# Finding the biaxial strain in the (001) plane at which Pb2ClOF (Cmme) reaches a target minimum direct gap

The minimum direct gap of Pb2ClOF (Cmme) depends on the biaxial strain in the (001) plane. Using PBE in ABINIT 10.8.3, we search for the setting that brings it to 2.75 eV, within 0.01 eV. Runs are available at 0, +0.8, +1.6 and +2.4 % and at no other settings.

At +0.8 %, the calculation yields 2.79 eV. Too high so far. To find out which way the value moves, we try 0 % and obtain 2.75 eV. Since this is within the tolerance, the search is complete.